# Setting the thickness of a film with (100) faces to obtain a given mean nearest-neighbour distance for TaNb (Cmmm)

We ask at which thickness of a film with (100) faces the mean nearest-neighbour distance of TaNb (Cmmm) reaches 2.7575 Å within 0.0020 Å, and answer this with PBEsol calculations in GPAW 26.7.0. We compute this quantity only at 4.9, 6.5, 8.2 and 9.8 Å.

We start at 6.5 Å and obtain 2.7333 Å. A second run at 8.2 Å gives 2.7387 Å. It is needed because the first value is too low and one run does not show which way to move.

Since the step points in the right direction but is too small, the next run is at 9.8 Å. It yields 2.7571 Å. This run satisfies the tolerance and completes the search.